Task: find the biaxial strain in the (100) plane at which the strain normal to the plane of SiSe2 (Ibam) reaches 0.8 %, within 0.1 %. Calculations with PBE+D3(BJ) in VASP 6.6.1. Runs are available only at -1.5, -0.75, +0.75 and +1.5 %.

Run 1, at +0.75 %: −0.4 %. −1.5 % was chosen next because a crystal that is stretched in a plane usually gets thinner across it and the value so far is too low. It gives 0.8 %. The result is close enough to 0.8 %. Search ends.